We want the share of Nb replaced by Ta at which NbN (I4_1md) has a density of 9.977 g/cm³, to within 0.300 g/cm³. The runs below use PBE in the unnamed plane-wave code. Only the settings 0, 25, 50, 75 and 100 % can be used here, so any value in between has to be judged from these runs.

A first calculation at 75 % returns 13.133 g/cm³. Since the value is too high and one run says nothing about direction, we add a run at 100 %, which yields 14.814 g/cm³. From a linear estimate through the last two points, the target should be reached at roughly 28 %. Running at the nearest setting, 25 %, gives 9.777 g/cm³. That result is close enough to the target, and the search ends.